This section determines the biaxial strain in the (11-20) plane at which La5YO9 (P3m1) has a density of 6.384 g/cm³, within 0.009 g/cm³, using PBE in Quantum ESPRESSO. Only the following settings are available for the runs: -1.5, -0.75, 0, +0.75 and +1.5 %.

At +1.5 %, the first run gives 6.245 g/cm³. It is known that stretching a crystal usually lowers its density. As the current value is too low, the next setting is +0.75 %, and it gives 6.290 g/cm³. From a linear estimate through the last two runs, the target lies at about -0.82 %. The closest setting, -0.75 %, gives 6.382 g/cm³. Since the result falls within the tolerance of the target, the search ends.